Screening of crystals of space group P-3m1 that contain oxygen for a target maximum zone-centre phonon frequency without LO shift

The task is to identify which of 8 crystals of space group P-3m1 that contain oxygen has a maximum zone-centre phonon frequency without LO shift of 1113 cm⁻¹ within 10 cm⁻¹. Candidates are calculated one after another with PBEsol, using the unnamed code. The candidates are listed below together with their mean nearest-neighbour distance, taken from earlier calculations.

| candidate | mean nearest-neighbour distance (Å) |
|---|---|
| Ca2ZnO3 | 2.27 |
| Hf2CO | 2.26 |
| Sr2MnGeO6 | 2.06 |
| SnSiO4 | 1.73 |
| Ba3ZrPb2O9 | 2.28 |
| Hf3SnPb2O9 | 2.19 |
| Nb3SnPb2O9 | 2.18 |
| Gd2SeO2 | 2.43 |

Candidates were chosen with reference to earlier results for crystals of space group P-3m1 that contain oxygen, which show that a larger mean nearest-neighbour distance mostly goes with a lower maximum zone-centre phonon frequency without LO shift.

A first calculation is performed for Nb3SnPb2O9 and yields a maximum zone-centre phonon frequency without LO shift of 670 cm⁻¹. This result is too low, so a crystal with a smaller mean nearest-neighbour distance is taken next: SnSiO4, with a mean nearest-neighbour distance of 1.73 Å. It gives 1118 cm⁻¹. This crystal is thus the one sought, and no further candidates were calculated. In total, two runs were made.